SiGe2SnO8 (P2/m): locating the biaxial strain in the (001) plane that yields a chosen strain normal to the plane

Using PBEsol in Quantum ESPRESSO 7.5, runs on SiGe2SnO8 (P2/m) are made at several values of biaxial strain in the (001) plane until the strain normal to the plane comes to 0.579 %, within 0.100 %. No settings other than -1, -0.5, +0.5 and +1 % could be computed in this series.

The series began at -1 %, with a result of 1.136 %. It is known that a crystal that is stretched in a plane usually gets thinner across it. As the present value is too high, the search moved to +0.5 %, which gave -0.548 %.

According to a linear estimate based on the last two runs, the target lies at about -0.50 %. The nearest possible setting is -0.5 %, and it gave 0.575 %. The result agrees with the target of 0.579 % within the tolerance, so no further runs are needed. The search took three runs.

A complete record of the runs, arranged in the order in which they were performed, is given below.

```
strain (%)  normal strain (%)
-1                      1.136
0.5                    -0.548
-0.5                    0.575
```